This section describes a search over 14 crystals that contain lanthanum. The target is a bulk modulus of 44.7 GPa, with a tolerance of 3.0 GPa, and each bulk modulus is computed with PET-MAD-S 1.6 in UPET, one candidate at a time. For each candidate, the mean nearest-neighbour distance from earlier calculations is listed here.

| candidate | mean nearest-neighbour distance (Å) |
|---|---|
| Cs2LiLaCl6 (P4/mmm) | 2.876 |
| La4ZnHgSe8 (I-4) | 2.721 |
| CsLaTe2 (R-3m) | 3.402 |
| La2Al3Ga3Pd3Pt (P3m1) | 2.707 |
| KLaAl2Ge2 (Pmm2) | 2.771 |
| SrLa (R-3m) | 3.879 |
| LiLaCu2P2 (P-3m1) | 2.515 |
| BaLaAl2Ge2 (Pmm2) | 2.794 |
| NaLaZn4P4 (P2/m) | 2.528 |
| LaB5C (P4mm) | 1.834 |
| LaSb (rock salt) | 3.274 |
| La2Au2GePb (P3m1) | 2.899 |
| La2Au2GeSn (P3m1) | 2.868 |
| LaSc2S4I (P4/mmm) | 2.617 |

In crystals that contain lanthanum, as earlier results show, the bulk modulus mostly decreases as the mean nearest-neighbour distance becomes larger. This served as our guide in the search.

1. We start with KLaAl2Ge2, which gives 55.8 GPa.
2. The result is above the target. We therefore pick La2Au2GePb, whose mean nearest-neighbour distance is larger at 2.899 Å, and obtain 67.0 GPa.
3. Here the result for La2Au2GePb went against the trend in mean nearest-neighbour distance, moving away from the target. We take this into account and continue. Since the value is too high, the next choice is LaSb, with a larger mean nearest-neighbour distance of 3.274 Å. Its result is 46.8 GPa.

This crystal is the one the search was after. Finding it took three runs in total.